MnAl2CoPt4 (R-3m): finding the pressure that gives a chosen mean nearest-neighbour distance

Which pressure brings the mean nearest-neighbour distance of MnAl2CoPt4 (R-3m) to 2.55 Å, within 0.01 Å? Calculations with PBEsol, carried out in VASP, settle this. Only the settings 0, 5, 10 and 15 GPa can be computed.

At 0 GPa, the calculation yields 2.60 Å.

The current value is too high. Since pressure usually brings the atoms closer together, the setting should move accordingly. The next run uses 10 GPa. Its value is 2.57 Å.

The last two runs define a straight line. It meets the target at roughly 16.7 GPa, so the next run is at 15 GPa. The value is 2.55 Å.

With this result the target is met within the tolerance. In total the search took three runs.